This section searches for the share of Pd replaced by Ir that brings the longitudinal speed of sound of Pd (fcc) to 4.5 km/s, to within 0.1 km/s, using PET-OMAD-S calculations in UPET. Only the settings 0, 25, 50, 75 and 100 % are available for runs.

The result of the first run, at 50 %, is 5.1 km/s. This lies above the target. To see which way the value moves, a second run is made at 0 %, which gives 4.5 km/s. The target of 4.5 km/s is met at 0 %, with a value of 4.5 km/s, after two runs.